**A worked example: thickness of a film with (110) faces and the minimum direct gap of CdSe (zinc blende)**

The task is to find the thickness of a film with (110) faces at which CdSe (zinc blende) has a minimum direct gap of 2.66 eV. A result within 0.02 eV counts. We use PBE0@PBE in GPAW 26.7.0. Before these calculations, each structure was relaxed with PBEsol. The available settings are 6.5, 8.6, 10.8 and 12.9 Å. No values in between can be computed here.

The first run is at 8.6 Å. It gives 2.90 eV.

That is too high. One run does not tell us which way to go. So we make a second run, at 6.5 Å. It gives 3.03 eV.

The last step went the wrong way. So we go to the other side, to 10.8 Å. It gives 2.75 eV.

We are closer, yet not there. Going further, to 12.9 Å, we get 2.65 eV.

This is close enough to the target of 2.66 eV. We stop here.